# Biaxial strain in the (001) plane needed for the target mean nearest-neighbour distance of CsPH2O4 (P2_1)

At which biaxial strain in the (001) plane does the mean nearest-neighbour distance of CsPH2O4 (P2_1) come to 1.4662 Å, within 0.0006 Å? We answer this with PBE+D3(BJ) calculations in CP2K. Calculations can be run at -2.4, -1.6, -0.8 and 0 % and at no other settings.

Run 1 at −1.6 % gives 1.4615 Å. So far the result is too low, and stretching a crystal usually moves its atoms apart. The search therefore moves to −0.8 %, giving 1.4664 Å. The target, 1.4662 Å, is met within tolerance. Search complete. An interpolation between the runs gives about −0.833 % for exactly 1.4662 Å.